### CdTe (zinc blende): steering its band gap with the pressure

Which pressure brings the band gap of CdTe (zinc blende) to 0.82 eV, give or take 0.01 eV? Runs with PBE in Elk 10.4.9 settle it. All geometries had first been relaxed with PBEsol, a different method from the one used here. The available runs cover 0, 1, 2 and 4 GPa and nothing in between.

Starting from 0 GPa, the calculation gives 0.75 eV. The search began at one boundary of the settings, where the value proved too low. Moving to the only side left, it tries 1 GPa and finds 0.82 eV. The run at 1 GPa gives 0.82 eV, close enough to 0.82 eV, and the search ends after two runs.